Finding the pressure that gives AgAsSe2 (R-3m) a wanted change in volume per atom

The task is to find the pressure at which the change in volume per atom of AgAsSe2 (R-3m) reaches -1.290 %, within 0.090 %. We answer it with r2SCAN+D3(BJ) calculations in the unnamed plane-wave code. Here the available settings are 0.5, 1, 1.5 and 2 GPa, and results exist for no others.

A first calculation at 2 GPa yields -2.456 %.

We started at one end of the available settings, and the value there is too low. Only the settings on the opposite side can help, so the next run uses 1 GPa and yields -1.270 %. This meets the target of -1.290 % within the tolerance, which ends the search.